### Which thickness of a film with (110) faces gives WSi2 (I4/mmm) the wanted density of states near the Fermi level

This section looks for the thickness of a film with (110) faces at which the density of states near the Fermi level of WSi2 (I4/mmm) is 0.336 states/eV per atom, within 0.020 states/eV per atom. All runs use PBEsol in GPAW. Calculations can be carried out only at the following settings: 6.8, 11.3, 15.9 and 20.4 Å.

At 15.9 Å, the first run gives 0.411 states/eV per atom.

This is too high, and one run does not show which way to go, so a second run is made at 20.4 Å. It gives 0.334 states/eV per atom. This is within the tolerance of the target, and the search ends.